# Adjusting biaxial strain in the (110) plane to reach a target mean nearest-neighbour distance in SrCaCu2O4 (P4/mmm)

Target for this search: a mean nearest-neighbour distance of 2.060 Å for SrCaCu2O4 (P4/mmm), within 0.001 Å, set by choosing the biaxial strain in the (110) plane. The runs are done with PBEsol in VASP 6.6.1. Runs are possible only at the following settings: -3, -2, -1 and 0 %.

At −1 %, the first result is 2.074 Å. At present the value is too high. Physics tells us that stretching a crystal usually moves its atoms apart, so −3 % comes next. Its result is 2.060 Å. With this result inside the tolerance, no further runs are needed.